# Tuning the volume per atom of HgSe (zinc blende) by biaxial strain in the (111) plane

For HgSe (zinc blende), the biaxial strain in the (111) plane is sought that gives a volume per atom of 29.94 Å³, with a tolerance of 0.07 Å³. All runs use r2SCAN+rVV10 in VASP. Only the settings -2.4, -1.2, 0, +1.2 and +2.4 % are available for the calculations.

First setting: 0 %. Result: 29.24 Å³. At this stage the result is too low, and stretching a crystal usually gives it more volume. Setting +1.2 % is therefore run next. It gives 29.59 Å³. Estimate (straight line through the last two runs): about +2.4 %. Next run at +2.4 %, nearest available. Result: 29.95 Å³. This is within the tolerance, and the search ends.